# Search over biaxial strain in the (111) plane for a chosen in-plane stress of MgZnAl4O8 (F-43m)

Goal: an in-plane stress of −3.949 GPa for MgZnAl4O8 (F-43m), within 0.900 GPa, by adjusting the biaxial strain in the (111) plane. All runs use rigid-ion Morse in LAMMPS. The workflow only runs at a fixed set of settings, so I can choose among -2, -1, +1 and +2 % and no other values.

I start at +1 %, which gives 4.117 GPa. The value so far is too high. Since more stretching needs more tensile stress, I moved to −1 %, which gave −4.382 GPa. This result is close enough to the target of −3.949 GPa, and I end the search after two runs.